The question considered here is which of 13 crystals that contain germanium has a minimum direct gap of 2.164 eV, within 0.200 eV. The minimum direct gap is calculated for one candidate at a time with PBE0@PBE in GPAW. The crystal structures had previously been relaxed with PBEsol, and these calculations were made on the relaxed structures.

Known in advance for all candidates is the mean atomic mass, as listed here:

\begin{tabular}{lr}
\hline
candidate & mean atomic mass (u) \\
\hline
In2SiGeO7 (Cm) & 40.21 \\
GeSn3O8 (P2/m) & 46.40 \\
ZrGeO4 (P-4m2) & 37.98 \\
Si10GeSn (Cm) & 39.35 \\
MgGeAs2 (I-42d) & 61.69 \\
YTaGe2O6 (Fm-3m) & 51.11 \\
SiGeO4 (Cmmm) & 27.45 \\
SiGeO4 (C222\_1) & 27.45 \\
SiGeSn2O8 (I-4) & 38.84 \\
ZnGeN2 (Pna2\_1) & 41.51 \\
Si2GeO6 (C2) & 24.98 \\
GeCO4 (Cc) & 24.77 \\
Mg2SiGeN4 (P2\_1) & 25.67 \\
\hline
\end{tabular}

Earlier results for crystals that contain germanium show that those with a higher mean atomic mass mostly have a smaller minimum direct gap. This guides the choice of candidates.

The search begins with ZnGeN2. Its minimum direct gap is calculated to be 3.951 eV.

Since the value is too high, YTaGe2O6 is calculated next, its mean atomic mass (51.11 u) being higher. The result is 3.440 eV.

As the result exceeds the target, the next candidate should have a higher mean atomic mass. MgGeAs2, with 61.69 u, gives 2.025 eV.

This crystal therefore meets the requirement, and the search ends.